Screening films that contain oxygen by electron affinity

This search goes through 13 films that contain oxygen one at a time, calculating the electron affinity with LDA in Quantum ESPRESSO, until one reaches 5.6 eV within 0.1 eV. The crystal structures had been relaxed beforehand with r2SCAN. For each candidate, the band gap from earlier calculations is as follows:

| candidate | crystal structure | film | band gap (eV) |
|---|---|---|---|
| SiO2(100) | rutile | 12.6 Å | 4.705 |
| SnSiO4(010) | P2_12_12 | 4.9 Å | 2.935 |
| SiGeO4(001) | P-42_1m | 11.2 Å | 1.050 |
| Al2CO(11-20) | P-6m2 | 8.6 Å | 2.269 |
| Al2Ge2O7(001) | C2/c | 13.7 Å | 3.393 |
| MgZn2O3(010) | Imm2 | 19.4 Å | 1.542 |
| SnO2(110) | rutile | 13.5 Å | 0.886 |
| ZnO(110) | zinc blende | 11.3 Å | 1.073 |
| TaNO(001) | P2_1/c | 10.3 Å | 1.805 |
| Y2O3(0001) | P-3m1 | 11.6 Å | 4.060 |
| HfO2(100) | Pca2_1 | 10.4 Å | 4.123 |
| MgScGaO4(11-20) | R3m | 6.6 Å | 3.197 |
| CsClO3(11-20) | R3m | 6.3 Å | 5.295 |

Going by earlier results for films that contain oxygen, candidates with a larger band gap should mostly have a smaller electron affinity, so the choice is made on that basis.

1. The first candidate is CsClO3(11-20), with an electron affinity of 1.3 eV.
2. Too low. A smaller band gap should help, so ZnO(110) (1.073 eV) comes next, giving 5.2 eV.
3. Below the target, hence a smaller band gap: SnO2(110), with 0.886 eV, gives 7.0 eV.
4. Too high. A larger band gap should help, so SiGeO4(001) (1.050 eV) comes next, giving 5.6 eV.

This meets the target of 5.6 eV, so it is the crystal in question.